Target: band gap of 3.5 eV (tolerance 0.1 eV). Candidates: 10 crystals that contain arsenic. Method: HSE06, VASP, one candidate per run. Structure relaxation was carried out with r2SCAN prior to the calculations reported here.

The following table lists the known mean atomic mass of each candidate.

| candidate | structure | mean atomic mass (u) |
|---|---|---|
| Ga2AsN | P3m1 | 57.1 |
| Al2GaAs2P | Cm | 50.8 |
| CuAg5As2S8 | C2 | 63.1 |
| Co2As2O7 | C2/m | 34.5 |
| Al4Cu2AsPSe4 | C222 | 54.7 |
| MgInAsSe | R3m | 73.3 |
| AlGaIn4As6 | P3m1 | 83.8 |
| Al5Ga2In3As10 | Pm | 68.4 |
| Tl3AsO3 | R3m | 105.2 |
| BaHfAs2O8 | P-3m1 | 49.5 |

In earlier results for crystals that contain arsenic, mean atomic mass and band gap mostly move in opposite directions: a higher mean atomic mass means a smaller band gap. This informs which candidate is tried.

The search starts with BaHfAs2O8, which gives 5.8 eV. This is too high, so a crystal with a higher mean atomic mass is next: AlGaIn4As6, with 83.8 u. It gives 0.6 eV. Fitting a straight line to the last two points gives a mean atomic mass of about 64.7 u. CuAg5As2S8, at 63.1 u, is the nearest match left. It yields 1.5 eV. This is too low, so a crystal with a lower mean atomic mass is next: Al4Cu2AsPSe4, with 54.7 u. It gives 1.9 eV. Below target. A candidate with a lower mean atomic mass is taken: Al2GaAs2P, mean atomic mass = 50.8 u, giving 2.1 eV. No untried candidate has a mean atomic mass in the interval from 49.5 u to 50.8 u, which is where the results so far and the search rule place the wanted crystal. The search therefore ended without finding it. The closest result was 2.1 eV, obtained for Al2GaAs2P.